This entry records a search among 10 films that contain manganese for one with a net spin moment per atom of 1.09 μB, to within 0.06 μB. Candidates are calculated one after another using r2SCAN in VASP 6.6.1. All calculations start from geometries relaxed with PBE.

For each candidate, the density of states near the Fermi level is available from earlier work and is summarised here.

```
candidate,crystal structure,film,DOS within 0.2 eV of the Fermi level (states/eV per atom)
MnB(001),Pnma,4.1 Å,0.54
Mn3CoB4(001),–,"8 Å, Co at the surface",0.48
Mn3Si(110),Fm-3m,6.0 Å,0.90
Mn3Al5Fe2Ge5(100),–,"10 Å, Fe at the surface",0.41
Mn3CrB4(001),–,"8 Å, Cr at the surface",0.49
MnFeCoPt(110),P4mm,6.1 Å,0.54
Mn3FeB4(001),–,"8 Å, Fe at the surface",0.39
MnGaGe(100),P4/nmm,9.9 Å,0.48
Mn3Cr2Al5Ge5(100),–,"10 Å, Cr at the surface",0.52
MnNi(110),CsCl type,8.3 Å,0.55
```

Earlier results for films that contain manganese show that those with a higher density of states near the Fermi level mostly have a larger net spin moment per atom. This trend guides the choice of candidates here.

The search began with MnNi(110). Its net spin moment per atom came out as 2.33 μB.

Too high. Following the rule of thumb, Mn3FeB4(001) was chosen next for its lower density of states near the Fermi level of 0.39 states/eV per atom, and it gave 1.13 μB.

The result matches the target of 1.09 μB, so this is the crystal that was looked for. The search took two runs.